Objective: a band gap of 1.36 eV ± 0.03 eV for GeSnO4 (I-4m2), reached by adjusting the biaxial strain in the (100) plane. Method: PBE, run in CP2K 2026.2. Structures used here come from an earlier relaxation with PBEsol. Only -4.5, -3, -1.5 and 0 % are available as settings for the runs.

At -3 %, the first calculation yields 1.54 eV.

The result lies above the target. A second run at -4.5 % is made to find the direction and yields 1.73 eV.

A straight line through the two latest points meets the target near -1.6 %, so -1.5 % is chosen. Result: 1.35 eV.

This is within tolerance of the target, and the search ends.